## Screening crystals of space group Cm that contain phosphorus by density of states near the Fermi level

Using VASP 6.6.1 with r2SCAN, we calculate the density of states near the Fermi level of 15 crystals of space group Cm that contain phosphorus, one at a time, looking for a value of 0.26 states/eV per atom within 0.01 states/eV per atom.

The table below lists the volume per atom of every candidate, taken from earlier calculations.

| candidate | volume per atom (Å³) |
|---|---|
| MoAsP | 15.81 |
| WMoBiP3 | 17.04 |
| TaNb3As2P2 | 16.70 |
| TaNb3AsP3 | 16.29 |
| Al3SbPN | 18.56 |
| WMoP3N | 13.30 |
| NbWAs2P2 | 16.62 |
| TaNbWP3 | 15.36 |
| Ga3SbAs2P2 | 22.84 |
| WMoAs2P2 | 15.93 |
| TaVWP3 | 14.57 |
| TaNb2P2C | 14.72 |
| In4SbPN2 | 22.24 |
| WMoAsP3 | 15.33 |
| WMoSb2P2 | 18.22 |

In earlier results for crystals of space group Cm that contain phosphorus, crystals with a larger volume per atom have usually had a lower density of states near the Fermi level. The search makes use of this trend.

For WMoAs2P2, the first candidate, the calculated density of states near the Fermi level is 0.17 states/eV per atom. This is too low, so the next candidate should have a smaller volume per atom: TaVWP3, with 14.57 Å³. It gives 0.42 states/eV per atom. A straight line through the last two results puts the target at a volume per atom of about 15.44 Å³. Of the remaining candidates, TaNbWP3 comes nearest (15.36 Å³), and it gives 0.35 states/eV per atom. To bring the value down, we pick a crystal with a larger volume per atom: MoAsP, at 15.81 Å³. This gives 0.26 states/eV per atom. This is the crystal we were looking for, so the search stops here.